Finding the right biaxial strain in the (001) plane for a chosen minimum direct gap in LuYSi2O7 (C2)

We set out to find which biaxial strain in the (001) plane gives LuYSi2O7 (C2) a minimum direct gap of 4.350 eV, within 0.020 eV, by calculating with LDA in GPAW. Each structure had first been relaxed with PBE, a separate method from that used for the calculations themselves. Only certain settings are open to the calculations here, namely -1.6, -0.8, 0, +0.8 and +1.6 %.

The opening run is made at -0.8 % and returns 4.593 eV. The result lies above the target. To learn which way to move, we need a second point, so the next run is at +0.8 %. It comes out at 4.437 eV. Drawing a straight line through the two most recent results puts the target near +1.69 %. We run at +1.6 %, the closest setting on offer, and get 4.354 eV. This falls within the tolerance of the target, and the search ends after three runs.

Here, for completeness, are all the calculations in the order they were done.

| strain (%) | minimum direct gap (eV) |
|---|---|
| -0.8 | 4.593 |
| 0.8 | 4.437 |
| 1.6 | 4.354 |